# Screening crystals of three elements by transverse speed of sound

The question for this part of the work was which of 12 crystals of three elements reaches a transverse speed of sound of 2.859 km/s, within 0.080 km/s. We answered it with PET-OMat-S calculations in UPET, one candidate after another.

As a starting point, the volume per atom of each candidate, obtained in earlier calculations, is given in the table below.

<table>
<tr><th>candidate</th><th>volume per atom (Å³)</th></tr>
<tr><td>MgPb2S3 (P-3m1)</td><td>23.857</td></tr>
<tr><td>TiMn2Ga5 (I4/mmm)</td><td>14.645</td></tr>
<tr><td>Fe7NiB4 (Cmm2)</td><td>9.009</td></tr>
<tr><td>CsV2P2 (I4/mmm)</td><td>23.747</td></tr>
<tr><td>WMo7N8 (C2/m)</td><td>10.108</td></tr>
<tr><td>Ti2TaW5 (I4/mmm)</td><td>16.311</td></tr>
<tr><td>InFePd6 (P4/mmm)</td><td>15.549</td></tr>
<tr><td>InAlSb2 (P3m1)</td><td>33.281</td></tr>
<tr><td>Co5CuPt2 (P3m1)</td><td>12.489</td></tr>
<tr><td>Mn2AlSb (P2_1)</td><td>15.601</td></tr>
<tr><td>Ga6AsN5 (Cm)</td><td>13.350</td></tr>
<tr><td>In2SbAs (Pmn2_1)</td><td>32.942</td></tr>
</table>

Since earlier work on crystals of three elements found that a larger volume per atom usually accompanies a lower transverse speed of sound, the candidates were chosen with this in mind. A first calculation, for InFePd6, yielded a transverse speed of sound of 2.165 km/s. That was lower than wanted, so the search continued with WMo7N8, which has a smaller volume per atom at 10.108 Å³. Its result was 4.506 km/s. From a linear estimate based on the last two results we expected the target near a volume per atom of 13.936 Å³, so we took Ga6AsN5, the closest remaining candidate at 13.350 Å³, and obtained 3.586 km/s. Since the value lay above the target, the next candidate was TiMn2Ga5, which has a larger volume per atom of 14.645 Å³, and its calculation returned 2.868 km/s. That matches the target of 2.859 km/s, and the search was complete.